The maximum gap near the Fermi level of point defects in crystals that contain gallium and the choice of a candidate

The aim is to find, among 11 point defects in crystals that contain gallium, one with a maximum gap near the Fermi level of 2.187 eV within 0.100 eV. Candidates are calculated one at a time with r2SCAN in VASP. The distance to the site's neighbours of every candidate is known from previous calculations and is tabulated as follows.

| candidate | crystal structure | defect | mean distance to neighbours (Å) |
|---|---|---|---|
| AlGaIn2N4 | I-4 | Hg-doped, cell of 32 atoms | 2.25 |
| Al4Ga2As3P3 | Pm | S-doped, cell of 24 atoms | 2.45 |
| Sr6GaN5 | P6_3/mcm | O-doped, cell of 24 atoms | 1.94 |
| Al3GaO6 | Cm | Si-doped, cell of 30 atoms | 1.83 |
| ZnAlGaS4 | I-4 | B-doped, cell of 35 atoms | 1.98 |
| GaSe | – | Cl-doped, sheet, cell of 36 atoms | 2.54 |
| AlGaIn2O6 | P-6m2 | 5.56% F | 2.08 |
| Ga2Te5 | I4/m | Ge-doped, cell of 28 atoms | 2.75 |
| AlGaTeS2 | Imm2 | I-doped, cell of 30 atoms | 2.65 |
| Al3Ga3SbAs3P2 | P31m | Sn-doped, cell of 36 atoms | 2.66 |
| AlGa3Sb4 | P-43m | Ge-doped, cell of 32 atoms | 2.72 |

Earlier results for point defects in crystals that contain gallium show that those with a larger distance to the site's neighbours mostly have a smaller maximum gap near the Fermi level. This guides the choice of candidates.

The first candidate is Sn-doped Al3Ga3SbAs3P2, whose maximum gap near the Fermi level comes out as 1.187 eV.

This is too low, so a crystal with a smaller distance to the site's neighbours is taken next: S-doped Al4Ga2As3P3, whose distance to the site's neighbours is 2.45 Å. It gives 1.624 eV.

From a straight line through the last two points, a distance to the site's neighbours of about 2.18 Å is expected to meet the target. Hg-doped AlGaIn2N4 comes closest at 2.25 Å and gives 0.825 eV.

Against the rule of thumb, Hg-doped AlGaIn2N4 lies further from the target. Other factors besides the distance to the site's neighbours evidently play a part, and the search goes on. As the value is below the target, Si-doped Al3GaO6 is tried next, having a smaller distance to the site's neighbours (1.83 Å). It yields 3.780 eV.

Drawing a straight line through the two latest results gives a distance to the site's neighbours of about 2.06 Å. AlGaIn2O6 with 5.56% F, with 2.08 Å, is closest among those left and yields 2.281 eV.

The crystal therefore meets the requirement, and the search stops after five runs.